This section looks for a shear modulus of 33 GPa among 9 crystals of space group P6/mmm, with a tolerance of 7 GPa. Calculations use PET-OMAD-S in UPET and are done one by one.

The following table gives the formation energy of every candidate. The values come from earlier calculations.

| candidate | formation energy (eV/atom) |
|---|---|
| LaCu5 | −0.063 |
| ZrNbB4 | −0.946 |
| TiNbB4 | −0.973 |
| CaCu5 | −0.108 |
| Hf3TiB8 | −1.052 |
| BaSi2 | −0.392 |
| TaB2 | −0.719 |
| HfNbB4 | −0.928 |
| Zr5Hf | −0.018 |

Earlier data on crystals of space group P6/mmm show a trend. A higher formation energy mostly comes with a lower shear modulus.

1. We start with CaCu5, which gives 44 GPa.
2. The value is above the target, so we pick a higher formation energy. LaCu5 has −0.063 eV/atom and gives 31 GPa.

This crystal matches the target. No further candidates are needed.